Search among sheets that contain hafnium for a specified value of the minimum direct gap

Among 12 sheets that contain hafnium, the one with a minimum direct gap of 2.09 eV, within 0.10 eV, is sought. The minimum direct gap is calculated for one candidate at a time with PBE+D3(BJ) in VASP 6.6.1.

Values of mean nearest-neighbour distance from earlier calculations are given below for all candidates.

| candidate | form | mean nearest-neighbour distance (Å) |
|---|---|---|
| Hf3TiSe7S | 2 layers | 2.5515 |
| Zr2HfSnS8 | single layer | 2.5406 |
| HfTi3N4Cl4 | 2 layers | 2.1585 |
| ZrHfSe4 | 2 layers | 2.6718 |
| HfIN | 3 layers | 2.4423 |
| HfSeS | turned 180°, S over S | 2.5819 |
| ZrHfO4 | 2 layers | 2.1013 |
| ZrHf4Se10 | 2 layers | 2.6694 |
| Hf2SeS3 | 2 layers | 2.5560 |
| ZrHf2TiBr4N4 | single layer | 2.2729 |
| HfCdCl6 | 3 layers | 2.4844 |
| Hf2Sn2Se5S3 | 2 layers | 2.6156 |

In earlier results for sheets that contain hafnium, the mean nearest-neighbour distance and the minimum direct gap mostly change in opposite directions. This relation, limited to sheets that contain hafnium, served as a guide in the search. For ZrHfO4, the first candidate, the minimum direct gap is calculated to be 4.47 eV. This result is too high, so a crystal with a larger mean nearest-neighbour distance is taken next: HfIN, with a mean nearest-neighbour distance of 2.4423 Å. It gives 2.12 eV. This crystal is thus the one sought, and no further candidates were calculated. In total, two runs were made.